We seek the pressure at which Ga2S3 (Cc) has a lattice parameter c of 6.960 Å, within 0.010 Å. The answer comes from PBEsol calculations in GPAW 26.7.0. Only the settings 0, 2, 4 and 8 GPa are available for runs.

At 0 GPa, the first run yields 7.035 Å. The value so far is too high. It is known that pressure usually shortens the lattice parameters. The next run therefore used 2 GPa and gave 6.956 Å. With 6.956 Å at 2 GPa, the target is met. This took two runs. Between the runs, the value should equal 6.960 Å at about 1.90 GPa.